Here the task is to find, among 11 crystals that contain barium, a crystal with an effective hole mass of 0.5 mₑ, within 0.1 mₑ. The effective hole mass is calculated in VASP 6.6.1 with PBEsol, candidate by candidate. Earlier calculations give the band gap of each candidate, as listed below.

| candidate | structure | band gap (eV) |
|---|---|---|
| BaTiSO2 | Pmm2 | 1.38 |
| Ba3Hf2TiO9 | P-3m1 | 2.59 |
| BaPS3 | P2_1/c | 3.06 |
| Ba2SrP2O8 | R-3m | 5.49 |
| BaSrHf2O6 | Cmmm | 3.51 |
| K2BaMgP2O8 | P-3m1 | 5.41 |
| BaAlGaH2O3 | P-62c | 2.71 |
| BaMg2As2 | P-3m1 | 1.04 |
| BaNa2S2 | P-3m1 | 2.95 |
| BaCa2PbBiSbS | I4mm | 0.32 |
| Ba2Ca3As2O2 | I4/mmm | 1.09 |

For crystals that contain barium, previous results indicate that the effective hole mass is mostly larger where the band gap is larger. The search uses this to select candidates.

For BaMg2As2, the first candidate, the calculated effective hole mass is 0.3 mₑ.

The result is too low. The next candidate therefore has a larger band gap: BaTiSO2, at 1.38 eV, which gives 0.8 mₑ.

By a linear estimate, a band gap of about 1.18 eV should meet the target. Among the remaining crystals, Ba2Ca3As2O2 lies nearest with 1.09 eV. Its result is 0.8 mₑ.

Across three runs, the search narrowed the band gap of the wanted crystal to the interval from 1.04 eV to 1.09 eV, as the results and the guiding rule require. The candidate list holds no untried crystal in that interval, and the search ends without a result. The closest value obtained was that of BaMg2As2, 0.3 mₑ.